The aim was to find the biaxial strain in the (0001) plane at which Cd3Sn3B2C2 (P-6m2) has a mean nearest-neighbour distance of 2.339 Å, to within 0.001 Å, using PBE calculations in VASP 6.6.1. The available runs are restricted to -0.8, 0, +0.8 and +1.6 %, and intermediate settings were not computed.

At +1.6 %, the starting point, the result is 2.348 Å.

The value so far is too high, and since stretching a crystal usually moves its atoms apart, the next run moved to 0 %, which gave 2.340 Å. This is within the tolerance, which ends the search after two runs.